We seek, among 9 strontium-doped crystals that contain oxygen, a crystal with a change in volume per atom of 2.736 %. A deviation of 0.100 % is accepted. Each candidate is calculated separately with PBEsol, using VASP. Earlier calculations give the distance to the site's neighbours for every candidate. The following table lists them.

<table>
<tr><th>candidate</th><th>crystal structure</th><th>defect</th><th>mean distance to neighbours (Å)</th></tr>
<tr><td>Ba2ZrSnO6</td><td>P4/mmm</td><td>Sr-doped, cell of 30 atoms</td><td>2.907</td></tr>
<tr><td>LaTi2O6</td><td>I-42m</td><td>Sr-doped, cell of 36 atoms</td><td>2.786</td></tr>
<tr><td>Ba2ZrTaO6</td><td>P4/mmm</td><td>Sr-doped, cell of 30 atoms</td><td>2.890</td></tr>
<tr><td>BaZrO3</td><td>cubic perovskite</td><td>Sr-doped, cell of 40 atoms</td><td>2.931</td></tr>
<tr><td>InGaZnO4</td><td>R3m</td><td>Sr-doped, cell of 28 atoms</td><td>2.420</td></tr>
<tr><td>K3GaO3</td><td>C2/m</td><td>Sr-doped, cell of 28 atoms</td><td>2.621</td></tr>
<tr><td>Ba2LaCu3O6</td><td>P4/mmm</td><td>Sr-doped, cell of 24 atoms</td><td>2.752</td></tr>
<tr><td>LaYAl2O6</td><td>R32</td><td>Sr-doped, cell of 40 atoms</td><td>2.462</td></tr>
<tr><td>BaTiO3</td><td>Amm2</td><td>Sr-doped, cell of 30 atoms</td><td>2.793</td></tr>
</table>

We draw on earlier results for strontium-doped crystals that contain oxygen. In these, a larger distance to the site's neighbours usually comes with a smaller change in volume per atom. The search is guided accordingly.

The search starts with Sr-doped K3GaO3, which gives 1.976 %. The result lies below the target. We therefore turn to a crystal with a smaller distance to the site's neighbours: Sr-doped LaYAl2O6, at 2.462 Å. Its value is 0.702 %. This result for Sr-doped LaYAl2O6 runs against the rule of thumb. Other factors besides the distance to the site's neighbours play a part. The search proceeds. Since the value was too low, I went for Sr-doped InGaZnO4, with a smaller distance to the site's neighbours of 2.420 Å. It came out at 2.782 %. The search is complete after three runs. This is the crystal sought.